The band gap of TlBiS2 (R-3m) is to be brought to 0.26 eV, within 0.01 eV, by adjusting the pressure. All runs use PW91 in GPAW. The structures used here are those obtained from an earlier relaxation with r2SCAN. Results can be obtained at 0, 1, 2 and 4 GPa. Intermediate or additional settings are not available.

The search begins at 0 GPa, which gives 0.52 eV. An extreme setting was used for the first run, and the resulting value exceeded the target. The remaining settings all lie on one side of it. Of these, 2 GPa came next and gave 0.39 eV. A straight line through the last two runs reaches the target at about 4.0 GPa. The nearest available setting, 4 GPa, gives 0.26 eV. This lies within the tolerance, and the search ends here.